Among 11 point defects in crystals that contain nitrogen, I searched for the one whose defect formation energy is -2.554 eV, with a tolerance of 0.200 eV. I calculated the defect formation energy for each candidate in turn using PET-OMat-S in UPET.

From earlier calculations, I already knew the outward shift of the neighbours of each candidate. These values are listed here:

| candidate | crystal structure | defect | mean outward shift of neighbours (Å) |
|---|---|---|---|
| ScAlN2 | P4/mmm | N vacancy (next to 4 Al and 2 Sc), cell of 31 atoms | 0.041 |
| ZnSnN2 | R3m | Zn vacancy, cell of 27 atoms | 0.256 |
| Zr2Hf2CN3 | R-3m | N vacancy (next to 6 Zr), cell of 31 atoms | 0.056 |
| YAlInN3 | P3m1 | Al vacancy, cell of 23 atoms | 0.167 |
| GaInN2 | P3m1 | N vacancy (next to 3 Ga and 1 In), cell of 35 atoms | 0.044 |
| ZrHfTiN3 | P2/m | Ti vacancy (site 1 of 2), cell of 23 atoms | 0.099 |
| HfTiNbN3 | Imm2 | N vacancy (site 2 of 3), cell of 29 atoms | 0.031 |
| AlInBN3 | Cm | In-on-Al antisite (site 1 of 2), cell of 36 atoms | 0.207 |
| TaNbVN3 | Amm2 | V-on-Ta antisite, cell of 30 atoms | -0.024 |
| Sc2AlIn2N5 | C2/m | Al-on-In antisite, cell of 30 atoms | -0.084 |
| NbN | WC type | N vacancy, cell of 35 atoms | 0.012 |

For point defects in crystals that contain nitrogen, earlier results suggest that the defect formation energy is mostly higher when the outward shift of the neighbours is larger. I used this rule to pick candidates.

1. The search started with the V-on-Ta antisite in TaNbVN3, whose defect formation energy turned out to be 0.050 eV.
2. To bring the result down, I went to the Al-on-In antisite in Sc2AlIn2N5, which has a smaller outward shift of the neighbours (-0.084 Å). Its result was -2.571 eV.

So this is the crystal I was searching for, and I stopped at this point.